We seek the biaxial strain in the (110) plane that brings the density of TiCu (P4/nmm) to 6.74 g/cm³. The tolerance is 0.03 g/cm³. Calculations use r2SCAN-L in VASP 6.6.1. Calculations are available only at -3, -1.5, 0, +1.5 and +3 %.

The first run, at 0 %, gives 6.49 g/cm³. The current result is too low. It is known that stretching a crystal usually lowers its density. The search therefore moves to −1.5 %, which gives 6.61 g/cm³. A straight line through the last two points meets the target near −3.1 %. We take −3 %, the nearest setting, which gives 6.76 g/cm³. The target is reached within the tolerance. In total, three runs were made.

The table below lists all runs in the order in which they were made.

\begin{tabular}{lr}
\hline
strain (\%) & density (g/cm³) \\
\hline
0 & 6.49 \\
-1.5 & 6.61 \\
-3 & 6.76 \\
\hline
\end{tabular}